# Matching a required bulk modulus within crystals that contain vanadium

Which of 10 crystals that contain vanadium has a bulk modulus of 204.2 GPa, within 4.0 GPa? The bulk modulus is calculated with PET-OMat-S in UPET, one candidate at a time. The table below lists the candidates together with their formation energy, as obtained in earlier calculations.

```
candidate,structure,formation energy (eV/atom)
TaVNi6,Pmm2,-0.2915
NbVC2,Imma,-0.4345
V3As2Se3,P-62m,-0.2284
VWN2,Pmm2,-0.7859
VCr4N5,R-3m,-0.5613
TaVC2,P3m1,-0.0413
VPt4,I4/m,-0.3826
TaVNi4,Pmmn,-0.2609
VFeP,half-Heusler,-0.7003
VCr2WN2,P4mm,-0.4696
```

In earlier results for crystals that contain vanadium, the formation energy and the bulk modulus mostly change in opposite directions: a higher formation energy is accompanied by a lower bulk modulus. The choice of candidates follows this trend.

The first crystal calculated is VCr2WN2, with a bulk modulus of 295.9 GPa. Too high a value calls for a higher formation energy, and V3As2Se3, with −0.2284 eV/atom, is calculated next, yielding 67.5 GPa. By a straight line through the last two points, the target lies near a formation energy of −0.3728 eV/atom. VPt4, with −0.3826 eV/atom, comes closest and gives 234.7 GPa. A straight line through the last two results puts the target at a formation energy of about −0.3545 eV/atom. Of the remaining candidates, TaVNi6 comes nearest (−0.2915 eV/atom) and gives 214.8 GPa. A straight line through the last two results puts the target at a formation energy of about −0.2430 eV/atom. Of the candidates left, TaVNi4 comes nearest, at −0.2609 eV/atom. It gives 203.4 GPa. The search is ended here, since this crystal is the one sought. It was found after five runs.